Our target is a maximum zone-centre phonon frequency without LO shift of 559 cm⁻¹, within 20 cm⁻¹, among 9 crystals of three elements. The maximum zone-centre phonon frequency without LO shift is calculated one crystal at a time with WC in SIESTA 5.4.2. For reference, these are the volumes per atom of the candidates from earlier calculations.

\begin{tabular}{lrr}
\hline
candidate & structure & volume per atom (Å³) \\
\hline
Zr2N2O & I4/mmm & 17.69 \\
In3SbP2 & I-4m2 & 28.72 \\
KYS2 & R-3m & 25.16 \\
CdCuS2 & C2/m & 18.44 \\
LuTaO4 & Cmmm & 12.72 \\
NbTeF2 & P4/mmm & 22.13 \\
SrCd2S3 & Cmmm & 25.33 \\
Na6SeC & Pmmm & 28.48 \\
FeRuS4 & P2/m & 14.27 \\
\hline
\end{tabular}

Earlier results give a guide for crystals of three elements: when the volume per atom is larger, the maximum zone-centre phonon frequency without LO shift is mostly lower.

Starting with SrCd2S3, we get 301 cm⁻¹. That is too low, so next we take a crystal with a smaller volume per atom: Zr2N2O, whose volume per atom is 17.69 Å³. It gives 763 cm⁻¹. A straight line through the last two results puts the target at a volume per atom of about 21.06 Å³. Of those left, NbTeF2 comes nearest (22.13 Å³), and it gives 560 cm⁻¹. That matches 559 cm⁻¹ within the tolerance, so this crystal is our answer.